The aim is to find the biaxial strain in the (0001) plane at which GaSe (R3m) has a volume per atom of 26.3 Å³, to within 0.1 Å³. Calculations use optB88-vdW in SIESTA 5.4.2. The available runs cover -2, -1, 0, +1 and +2 % and no other settings.

The search begins at 0 %, which gives 26.0 Å³. Setting +2 % is tried next and gives 26.6 Å³. The choice follows from the last result being too low, since stretching a crystal usually gives it more volume.

The straight line through the last two results meets the target at roughly +1.0 %. Running at the nearest setting, +1 %, gives 26.3 Å³. This is within the tolerance, so the search stops here.

All runs so far are collected below in the order they were carried out.

| strain (%) | volume per atom (Å³) |
|---|---|
| 0 | 26.0 |
| 2 | 26.6 |
| 1 | 26.3 |